The aim is to find, among 9 films with (110) faces that contain fluorine, a crystal whose ionisation energy is 6.84 eV to within 0.10 eV. Candidates were calculated one after another using HSE06@PBE in GPAW. Structural relaxation was carried out beforehand with r2SCAN, and the resulting structures were used without further change. Earlier calculations provide the band gap for every candidate, as given in the following table.

| candidate | crystal structure | film | band gap (eV) |
|---|---|---|---|
| K2NaAlF6(110) | Fm-3m | 5.7 Å | 7.4 |
| Cs2TlMoF6(110) | Fm-3m | 13.5 Å | 2.4 |
| Rb2SiF6(110) | Fm-3m | 5.9 Å | 8.6 |
| LiF(110) | rock salt | 12.9 Å | 8.0 |
| RbNaF2(110) | P4/mmm | 10.6 Å | 6.4 |
| Cs2SiF6(110) | Fm-3m | 12.5 Å | 8.5 |
| K2SiF6(110) | Fm-3m | 8.6 Å | 8.9 |
| NaF(110) | rock salt | 11.3 Å | 7.0 |
| SrF2(110) | fluorite | 8.2 Å | 7.5 |

The selection is guided by earlier results for films with (110) faces that contain fluorine: in these, a larger band gap mostly goes with a higher ionisation energy. The search begins with Rb2SiF6(110), which gives 9.79 eV. As the result exceeds the target, the search moves to a smaller band gap. The next candidate, NaF(110) (7.0 eV), yields 8.05 eV. The last two results define a straight line. It reaches the target at a band gap of about 5.9 eV. Among those left, RbNaF2(110) is closest, at 6.4 eV, and gives 7.20 eV. To lower the result, a candidate with a smaller band gap is needed. Cs2TlMoF6(110), at 2.4 eV, gives 4.23 eV. With four runs completed, the search is closed without a result. The wanted crystal is expected to have a band gap somewhere between 2.4 eV and 6.4 eV, according to the results and the rule followed throughout, and no untried candidate meets this condition. The closest value was 7.20 eV, found for RbNaF2(110).